### Screening of films with (10-10) faces that contain platinum for a given work function

This search aims to identify, among 9 films with (10-10) faces that contain platinum, one whose work function equals 2.67 eV within 0.04 eV. The work function of each candidate is computed individually with PBE in the unnamed plane-wave code.

Values of the mean nearest-neighbour distance from earlier calculations are available for all candidates and are collected below.

```json
[
  {"candidate": "MnPtTe2(10-10)", "crystal structure": "P-3m1", "film": "7.4 Å", "mean nearest-neighbour distance (Å)": 2.69},
  {"candidate": "PdPtSi(10-10)", "crystal structure": "P-62m", "film": "16.8 Å", "mean nearest-neighbour distance (Å)": 2.44},
  {"candidate": "FePt(10-10)", "crystal structure": "R-3m", "film": "4.7 Å", "mean nearest-neighbour distance (Å)": 2.52},
  {"candidate": "LaInPt(10-10)", "crystal structure": "P-62m", "film": "6.7 Å", "mean nearest-neighbour distance (Å)": 2.89},
  {"candidate": "PtSb2(10-10)", "crystal structure": "P-3m1", "film": "10.4 Å", "mean nearest-neighbour distance (Å)": 2.65},
  {"candidate": "NiCu3Pt2(10-10)", "crystal structure": "P-3m1", "film": "4.7 Å", "mean nearest-neighbour distance (Å)": 2.49},
  {"candidate": "PtBi2(10-10)", "crystal structure": "P31m", "film": "11.6 Å", "mean nearest-neighbour distance (Å)": 2.76},
  {"candidate": "PtSn3Te8(10-10)", "crystal structure": "P-3m1", "film": "11.1 Å", "mean nearest-neighbour distance (Å)": 2.87},
  {"candidate": "Li2Ga4PtRh(10-10)", "crystal structure": "R-3m", "film": "6.3 Å", "mean nearest-neighbour distance (Å)": 2.58}
]
```

In earlier results for films with (10-10) faces that contain platinum, the mean nearest-neighbour distances and work functions mostly move in opposite directions: a larger mean nearest-neighbour distance goes with a smaller work function. The search draws on this. The first crystal taken up is PtSn3Te8(10-10), and its work function is found to be 4.89 eV. Since the value exceeds the target, the next candidate should have a larger mean nearest-neighbour distance. The calculation for LaInPt(10-10), whose mean nearest-neighbour distance is 2.89 Å, gives 2.69 eV. This crystal is therefore the one sought, and the search ends here.